Adjusting biaxial strain in the (0001) plane to reach a target maximum zone-centre phonon frequency without LO shift in MgCdTeS (P3m1)

This search looks for the biaxial strain in the (0001) plane that brings the maximum zone-centre phonon frequency without LO shift of MgCdTeS (P3m1) to 354.8 cm⁻¹ within 0.6 cm⁻¹. All runs use PBEsol in Quantum ESPRESSO. The available settings are -3.6, -2.4, -1.2 and 0 %, and runs at settings in between are not possible.

A first run at −2.4 % comes out at 350.9 cm⁻¹. That is too low, and one run does not show which way to go, so a second run follows at −3.6 %. It gives 355.2 cm⁻¹.

Being within the tolerance, this result concludes the search. Between the runs, an interpolation puts exactly 354.8 cm⁻¹ at about −3.49 %.